This brief looks among 8 crystals of four elements for one with an extinction coefficient at 193 nm of 1.549, with a tolerance of 0.040. Runs use r2SCAN in VASP 6.6.1, one candidate at a time.

The table below lists the minimum direct gap of every candidate, taken from earlier calculations.

```json
[
  {"candidate": "BaSrBi2O6", "structure": "Cm", "minimum direct gap (eV)": 1.253},
  {"candidate": "La2AlGaO6", "structure": "R-3", "minimum direct gap (eV)": 4.854},
  {"candidate": "MgPb2SeS2", "structure": "I4/mmm", "minimum direct gap (eV)": 1.581},
  {"candidate": "ZnBeSi2As4", "structure": "I-42m", "minimum direct gap (eV)": 0.968},
  {"candidate": "BaHfAs2O8", "structure": "P-3m1", "minimum direct gap (eV)": 4.679},
  {"candidate": "Ba2TaBiO6", "structure": "C2/m", "minimum direct gap (eV)": 2.888},
  {"candidate": "Mg5HgSe2S4", "structure": "P3m1", "minimum direct gap (eV)": 1.653},
  {"candidate": "AlGaAg2Se4", "structure": "I-4", "minimum direct gap (eV)": 1.278}
]
```

Guide for the choice: in earlier results for crystals of four elements, crystals with a larger minimum direct gap have mostly had a lower extinction coefficient at 193 nm.

My first run is for BaHfAs2O8. The extinction coefficient at 193 nm is 0.525. Below the target, so the next candidate should have a smaller minimum direct gap. Mg5HgSe2S4, at 1.653 eV, gives 1.610. Above the target, so the next candidate should have a larger minimum direct gap. Ba2TaBiO6, at 2.888 eV, gives 1.523. The result is close enough to 1.549. I take this crystal as the answer.